Which of 13 crystals of space group Pmm2 has a maximum zone-centre phonon frequency without LO shift of 685.06 cm⁻¹, within 20.00 cm⁻¹? To find out, the maximum zone-centre phonon frequency without LO shift is calculated for one candidate at a time with SevenNet-l3i5 in SevenNet. Each candidate's mean nearest-neighbour distance is available from earlier calculations, and the table that follows sets these values side by side.

| candidate | mean nearest-neighbour distance (Å) |
|---|---|
| MnCoNiPt | 2.50 |
| TaMoC2 | 2.23 |
| CaHf2PbO6 | 2.13 |
| NbVN2 | 2.12 |
| Ni3Ag2AuSn2 | 2.71 |
| KLaZr2O6 | 2.20 |
| Ba3HfTi2O9 | 2.14 |
| Pb8Te3Se3S2 | 2.99 |
| NbAlPb2O6 | 2.05 |
| CuIrW2 | 2.73 |
| Ba2ScTaO6 | 2.17 |
| GaCu6Ge | 2.59 |
| TiTaW2Si4 | 2.59 |

Since earlier results for crystals of space group Pmm2 show that a larger mean nearest-neighbour distance mostly goes with a lower maximum zone-centre phonon frequency without LO shift, the mean nearest-neighbour distance of each candidate serves as a guide in choosing which one to try. The search begins with Ni3Ag2AuSn2, which yields 187.70 cm⁻¹. Since the value lies below the target, we turn to a crystal with a smaller mean nearest-neighbour distance, namely NbAlPb2O6 with 2.05 Å, and obtain 677.88 cm⁻¹. With that, the search is over, since this crystal matches the target within the tolerance after two runs.